# Tuning the minimum direct gap of MgZn2O3 (P3m1) by thickness of a film with (11-20) faces

Target: a minimum direct gap of 3.48 eV for MgZn2O3 (P3m1), within 0.02 eV. Parameter: thickness of a film with (11-20) faces. Method: HSEsol in the unnamed plane-wave code. The input structures were relaxed with PBE prior to this work. Settings other than 4.9, 6.5, 8.2 and 9.8 Å cannot be run.

The first run, at 6.5 Å, gives 3.37 eV. As the value is too low and one run gives no direction, a second calculation is performed at 8.2 Å, with the result 3.25 eV. Since the step increased the deviation, the setting is moved to the other side, to 4.9 Å, giving 3.49 eV. This is within the tolerance, and the search ends.